Task: find the share of Sn replaced by Ge at which the bulk modulus of SiSn (zinc blende) reached 60.14 GPa, within 0.70 GPa. Calculations were run with PBE in VASP 6.6.1. We could run the calculations at 0, 25, 50, 75 and 100 %, and at no other settings.

The series began at 50 %, with a result of 62.40 GPa. Since the value was too high and one run gave no direction, the next run was placed at 75 %. Result: 67.81 GPa.

The change went away from the target. Reversed to 0 %, which gave 55.32 GPa. A straight line through the last two runs reached the target at about 29 %. The nearest available setting was 25 %, which gave 58.72 GPa. No setting met the target of 60.14 GPa. The neighbouring settings 25 % and 50 % bracketed it, but neither result was within the tolerance. The closest was 25 %, with 58.72 GPa. A straight line between the two results reached the target at about 35 %.